For 9 sheets that contain bismuth, an electron affinity of 4.90 eV is sought, within 0.03 eV. One candidate at a time is calculated, using LDA in CP2K. Earlier work provides mean nearest-neighbour distance for each candidate, as listed in the following table.

```
candidate,form,mean nearest-neighbour distance (Å)
MnBi2Te2Se2,single layer,2.828
Bi2Te3,"parallel, Te over Te",3.071
Sn2BiSb3Te8,2 layers,3.027
BiSbTe2Se,single layer,2.954
MnBiSbTe4,single layer,2.921
BiSbBr2O2,single layer,2.528
LaBiS2O,2 layers,2.500
InBiTe2Se,single layer,2.869
BiSbTeSe2,"parallel, Se over Te",2.887
```

Among sheets that contain bismuth, a larger mean nearest-neighbour distance has mostly been found together with a smaller electron affinity. The choice of candidates is guided by this.

First, InBiTe2Se is calculated. The result is 5.18 eV. This is too high. So a crystal with a larger mean nearest-neighbour distance is taken next: Bi2Te3, with 3.071 Å. It gives 4.58 eV. A straight line through the last two results puts the target at a mean nearest-neighbour distance of about 2.963 Å. Of the crystals left, BiSbTe2Se comes nearest, with 2.954 Å. It gives 4.60 eV. This is too low. So a crystal with a smaller mean nearest-neighbour distance is taken next: BiSbTeSe2, with 2.887 Å. It gives 4.91 eV. The crystal sought has therefore been found.